This section identifies a crystal among 10 crystals of four elements whose elastic constant C44 equals 189.7 GPa within 4.0 GPa. Each candidate is calculated in turn with PET-OMat-S in UPET.

Earlier calculations give the following values of volume per atom for the candidates.

```json
[
  {"candidate": "BaLaNi2S6 (Fm-3m)", "volume per atom (Å³)": 19.49},
  {"candidate": "Al3B3PN5 (P3m1)", "volume per atom (Å³)": 9.34},
  {"candidate": "Li2IrMoO6 (R-3)", "volume per atom (Å³)": 10.27},
  {"candidate": "V2CoNiSi2 (R3m)", "volume per atom (Å³)": 13.40},
  {"candidate": "Y2MoGeS8 (I-4m2)", "volume per atom (Å³)": 25.29},
  {"candidate": "TaCr3CN3 (P3m1)", "volume per atom (Å³)": 9.06},
  {"candidate": "Li12CrMoN8 (P-4m2)", "volume per atom (Å³)": 9.57},
  {"candidate": "Hg3SnTe2S2 (P4/mmm)", "volume per atom (Å³)": 26.61},
  {"candidate": "YSc2Ga2N5 (R-3m)", "volume per atom (Å³)": 11.45},
  {"candidate": "Ba2TaAlO6 (Fm-3m)", "volume per atom (Å³)": 13.06}
]
```

The choice of candidates follows a trend seen in earlier results for crystals of four elements. In these, a larger volume per atom usually comes with a lower elastic constant C44. We start with Li2IrMoO6 and obtain an elastic constant C44 of 120.2 GPa. This is too low, so we turn to a crystal with a smaller volume per atom: TaCr3CN3, with a volume per atom of 9.06 Å³, gives 189.2 GPa. This makes it the crystal sought, and the search stops here.